Which biaxial strain in the (10-10) plane puts the maximum zone-centre phonon frequency without LO shift of AlBAsN (R3m) where we want it

The question is at which biaxial strain in the (10-10) plane the maximum zone-centre phonon frequency without LO shift of AlBAsN (R3m) reaches 855.49 cm⁻¹, within 3.00 cm⁻¹. I answered it with PBEsol calculations in Quantum ESPRESSO. The settings available are 0, +0.8, +1.6 and +2.4 %. No other values can be run.

Starting at 0 %, the run gives 868.37 cm⁻¹. Too high on the first try, and that try was already at one end of the range. So the remaining candidates all lie on one side, and the next run uses +1.6 %, giving 825.62 cm⁻¹.

Drawing a straight line through the last two points puts the target near +0.48 %. The closest setting I can use is +0.8 %, and it gives 853.55 cm⁻¹. That is within the tolerance, so the search stops here.